The lattice parameter a of BaCaZr2O6 (P4/mmm) should come to 4.1426 Å (tolerance 0.0030 Å). The pressure is varied, and each setting is calculated with rigid-ion Morse in LAMMPS. We can set up runs at 0, 2.5, 5 and 10 GPa and at no other setting.

Starting at 0 GPa, the calculation gives 4.1596 Å. So far the value is too high. Known from physics: pressure usually shortens the lattice parameters. Next run uses 2.5 GPa and gives 4.1413 Å. Target reached, and the search ends after two runs.